### Matching a target longitudinal speed of sound within a set of crystals that contain lead

Which of 8 crystals that contain lead has a longitudinal speed of sound of 4.88 km/s, within 0.08 km/s? To find out, we calculate the longitudinal speed of sound for one candidate after another with PET-OMat-S in UPET. We start from the volume per atom of each candidate, which earlier calculations provide, as shown in the following table.

```
candidate      structure  volume per atom (Å³)
BaMnPb2           I4/mmm                 33.82
Si3Ge2Sn2PbC4         P1                 17.22
Th3Co3Sn2Pb         Amm2                 21.62
Li6ScPb             R-3m                 19.75
CdCu2PbTeS3           Cm                 24.67
PbSe           rock salt                 30.04
Ge15Pb              P3m1                 25.08
Cs2SnPbI6         Pmn2_1                 47.90
```

Since earlier results for crystals that contain lead show that those with a larger volume per atom mostly have a lower longitudinal speed of sound, we let the volume per atom guide which candidate comes next. The search begins with Th3Co3Sn2Pb, at 3.83 km/s. Because the result is too low, we choose Si3Ge2Sn2PbC4 next, whose volume per atom of 17.22 Å³ is smaller. Its value is 4.88 km/s. This is the crystal we were looking for, so the search ends here, after two runs.